# Which of the crystals that contain tin has the wanted effective electron mass

Among 12 crystals that contain tin, we looked for one with an effective electron mass of 0.237 mₑ, within 0.020 mₑ. The effective electron mass was calculated with r2SCAN in GPAW 26.7.0, candidate by candidate.

The minimum direct gap of every candidate was already known from earlier calculations. Here they are.

```
candidate              minimum direct gap (eV)
ZrSi3GeSnN8 (R3m)                          1.4
ZrSnPb2O6 (Cm)                             3.0
Si2SnO6 (C2/c)                             4.2
K2SnCl6 (P4/mnc)                           3.2
Hf4SiGeSn2O16 (P-4m2)                      4.0
SnSiO4 (Ima2)                              3.2
SnBN2Cl (I-4m2)                            1.9
ZrSnPb2O6 (P4/mmm)                         2.9
SnC3O8 (C2)                                3.7
ZrTiSn2O6 (Fm-3m)                          2.1
Si4SnC5 (Imm2)                             1.4
SrTi2SnO6 (Fm-3m)                          1.8
```

Earlier results for crystals that contain tin showed a pattern. Those with a larger minimum direct gap mostly had a larger effective electron mass. This guided the choice.

1. Hf4SiGeSn2O16 was calculated first. The effective electron mass was 0.517 mₑ.
2. This was too high. We picked ZrSnPb2O6 (Cm), with a smaller minimum direct gap of 3.0 eV. The result was 0.349 mₑ.
3. From the last two results, a straight line pointed to a minimum direct gap near 2.3 eV. We took ZrTiSn2O6, whose minimum direct gap was 2.1 eV. It gave 0.261 mₑ.
4. The linear estimate gave a minimum direct gap of about 1.9 eV. SnBN2Cl, at 1.9 eV, was the nearest candidate left. Its result was 0.269 mₑ.
5. SnBN2Cl did not follow the rule. Its result moved away from the target. Minimum direct gap alone did not decide the outcome. We continued. To bring the value down, a smaller minimum direct gap was needed. SrTi2SnO6, at 1.8 eV, was calculated and returned 0.649 mₑ.
6. This time the rule of thumb failed. SrTi2SnO6 was further from the target. So minimum direct gap was not all that counted, and we continued. Being too high, the result pointed to a smaller minimum direct gap. ZrSi3GeSnN8 (1.4 eV) was calculated next and gave 0.225 mₑ.

That result lay within the tolerance. This was the crystal looked for, found after six runs.